The question to be answered is which of 12 crystals that contain oxygen has a minimum direct gap of 3.47 eV, within 0.10 eV. The minimum direct gap is calculated for one candidate at a time with AM05 in ABINIT. The crystal structures had been relaxed with PBE before these calculations were made. Below, each candidate is listed together with its known mean atomic mass.

```
candidate         structure  mean atomic mass (u)
CaHfSO2              P4/mmm                 56.53
MgZn2O3                P3m1                 33.84
BaTiO3     cubic perovskite                 46.64
TiO2                 P3_221                 26.62
Li6WSiO8                 Pm                 23.85
GeO2               P4_12_12                 34.88
TiO2                 P3_121                 26.62
SiO2                 rutile                 20.03
TiSiO4                F-43m                 23.32
AlNO4                   I-4                 17.50
GeO2               I4_1/amd                 34.88
PbTiO3     cubic perovskite                 60.61
```

Earlier results for crystals that contain oxygen show a tendency for a higher mean atomic mass to go with a smaller minimum direct gap, and this tendency guides the search.

A first calculation is made for GeO2 (I4_1/amd), giving 2.47 eV. A value below the target calls for a crystal with a lower mean atomic mass. The choice falls on TiO2 (P3_221) (26.62 u), which yields 3.41 eV. This crystal is therefore the one sought, and the search is ended.